The task is to find, among 13 films that contain fluorine, one whose ionisation energy is 5.63 eV within 0.10 eV. The ionisation energy comes from PBE calculations in GPAW, run for one candidate at a time.

The table lists the mean nearest-neighbour distance for each candidate, as obtained in earlier calculations.

\begin{tabular}{lrrr}
\hline
candidate & crystal structure & film & mean nearest-neighbour distance (Å) \\
\hline
PbClF(11-20) & P6\_3/mmc & 6.4 Å & 2.504 \\
Pb2ClOF(110) & Cmme & 5.3 Å & 2.324 \\
CsNaF2(11-20) & R-3m & 9.5 Å & 2.426 \\
Cs2CdF4(001) & I4/mmm & 14.9 Å & 2.492 \\
ZnF2(110) & rutile & 6.8 Å & 1.991 \\
YAgF4(11-20) & R-3m & 7.9 Å & 2.229 \\
HfNF(001) & P-1 & 10.6 Å & 2.055 \\
Cs2IF(11-20) & R-3m & 4.8 Å & 3.061 \\
RbAlF4(100) & P4/mbm & 5.2 Å & 1.961 \\
NaMnF4(001) & P2\_1/c & 5.6 Å & 1.917 \\
K2TiF6(10-10) & P-3m1 & 5.0 Å & 2.087 \\
PdPtF8(100) & C2 & 6.7 Å & 1.908 \\
NaF(001) & rock salt & 4.7 Å & 2.336 \\
\hline
\end{tabular}

For films that contain fluorine, earlier results link a larger mean nearest-neighbour distance to a lower ionisation energy in most cases. This is used to pick the next candidate.

Starting with ZnF2(110), the calculated ionisation energy is 8.49 eV. The last result lies above the target. Going to a larger mean nearest-neighbour distance, the choice is PbClF(11-20) with 2.504 Å, giving 6.21 eV. That is too high, so the next pick has a larger mean nearest-neighbour distance: Cs2IF(11-20), with 3.061 Å. It gives 5.12 eV. The closest we got was 5.12 eV for Cs2IF(11-20). Based on the computed values and the rule the search followed, the mean nearest-neighbour distance we are looking for should lie between 2.504 Å and 3.061 Å. There is no untried candidate in that range, so the search stops here.